Tuning the density of NbSi2 (P6_222) by biaxial strain in the (10-10) plane

Using r2SCAN in VASP, we search for the biaxial strain in the (10-10) plane that gives NbSi2 (P6_222) a density of 5.55 g/cm³, within 0.02 g/cm³. Calculations were possible only at -1.5, 0, +1.5 and +3 %.

The first run, at -1.5 %, gives 5.81 g/cm³. The value so far is too high. Since stretching a crystal usually lowers its density, the next setting should lie on the side that corrects this, so we try 0 %, which gives 5.68 g/cm³. From the last two runs, a linear estimate gives about +1.5 %. We take the nearest available setting, +1.5 %, and obtain 5.54 g/cm³. Since the result now agrees with the target within the tolerance, no further runs are needed.